Out of 14 crystals that contain gallium, which has a density of 5.79 g/cm³, within 0.20 g/cm³? I computed candidates one after another with PBEsol in VASP. For all candidates the mean atomic mass is known already:

```
candidate    structure  mean atomic mass (u)
LaGa3Pt           I4mm                108.63
GaIn5Bi6         P-4m2                158.14
AgGaS2           I-42d                 60.43
Ga2In4Sb5P        P3m1                103.21
AlGa7Sb2As6         R3                 75.51
Sc2Ga2InN5        C2/m                 41.42
GaInSb2            R3m                107.02
AlGa2InP4           Cm                 50.64
NaGaSi2O6         C2/c                 24.49
Al2Ga4Sb3P3         Pm                 65.92
BaGa3Pt           I4mm                108.32
Sr3Ga2S6        I4/mmm                 54.06
Sc2AlGaN4         C2/m                 30.33
Ga3AsP2O12          C2                 29.89
```

Among crystals that contain gallium, those with a higher mean atomic mass have mostly had a higher density in earlier results. That guides which candidate to try.

I started with Al2Ga4Sb3P3. Its density comes out as 4.50 g/cm³.

Fell short. Next, Ga2In4Sb5P, whose mean atomic mass is higher at 103.21 u, gives 5.53 g/cm³.

Linear estimate: the target sits at a mean atomic mass near 112.62 u. Of the remaining candidates, LaGa3Pt (108.63 u) is closest, giving 9.20 g/cm³.

Since the value is too high, the next candidate is GaInSb2, whose mean atomic mass is lower (107.02 u). Result: 5.62 g/cm³.

So this one matches 5.79 g/cm³, and the search ends here.